**Band gap of AlGa2BN4 (Cm) as a function of pressure**

This search determines the pressure that gives AlGa2BN4 (Cm) a band gap of 2.214 eV within 0.005 eV. Each run is an r2SCAN calculation in VASP. The calculations use geometries relaxed earlier with rVV10. Results can be obtained for 0, 1.5, 3, 4.5 and 6 GPa, and for no setting in between or beyond.

The first run, at 3 GPa, gives 2.246 eV. The value is too high. A single run gives no direction, so a second run follows at 0 GPa, giving 2.276 eV. The linear estimate from the last two runs is about 6.2 GPa. The closest setting that can be run is 6 GPa, and it gives 2.174 eV. With the target bracketed by 3 GPa and 6 GPa, the next setting is 4.5 GPa. The result is 2.214 eV. This meets the target within the tolerance. The search ends after four runs.